Here the share of Hf replaced by Zr is varied until the lattice parameter c of HfO2 (P2_1/c) lies within 0.01 Å of 5.44 Å. Every run uses MACE-MPA-0 and the program MACE. The calculations can be carried out only at the following settings: 0, 25, 50, 75 and 100 %.

A first calculation at 50 % yields 5.40 Å. Too low so far. To learn which way the value moves, we add a run at 75 %, which yields 5.42 Å. Not far enough yet, although the direction is right. A run further on, at 100 %, returns 5.44 Å. We are within the tolerance, so the search is complete.